# The electron affinity of films with (001) faces: a screening study

Among 11 films with (001) faces, a crystal with an electron affinity of 4.1 eV, within 0.1 eV, is sought. Each candidate is calculated in turn with PBE0@PBE using GPAW. The geometries used here had been relaxed with PBE.

For each candidate, the band gap from previous calculations is given in the table below.

| candidate | crystal structure | film | band gap (eV) |
|---|---|---|---|
| SiGeO4(001) | P2_1 | 21.4 Å | 5.2 |
| TlCl(001) | rock salt | 16.3 Å | 4.3 |
| SnS2(001) | Fd-3m | 13.2 Å | 2.4 |
| Ta3N5(001) | Cmcm | 10.3 Å | 3.0 |
| SiO2(001) | P4_12_12 | 7.1 Å | 6.2 |
| HfSnO4(001) | P2_1/c | 8.1 Å | 4.6 |
| BiS2(001) | C2/m | 22.0 Å | 2.5 |
| Li2CO3(001) | C2/c | 5.8 Å | 7.4 |
| RuTe2(001) | Pa-3 | 6.5 Å | 1.6 |
| AlPO4(001) | P2_1 | 9.0 Å | 6.4 |
| LaNbO4(001) | I4_1/a | 5.9 Å | 7.1 |

Earlier results for films with (001) faces show that a larger band gap mostly comes with a smaller electron affinity. This trend guides the choice of candidates.

For HfSnO4(001), the first candidate, the electron affinity comes out as 3.6 eV.

Since the value falls short of the target, a crystal with a smaller band gap is chosen next. This is TlCl(001), at 4.3 eV, which gives 2.2 eV.

The result for TlCl(001) moved away from the target, contrary to the working rule, so the band gap does not determine the outcome alone. The search continues. With the result too low, the search turns to a smaller band gap. RuTe2(001), with 1.6 eV, gives 4.1 eV.

This crystal therefore meets the criterion, and the search stops after three runs.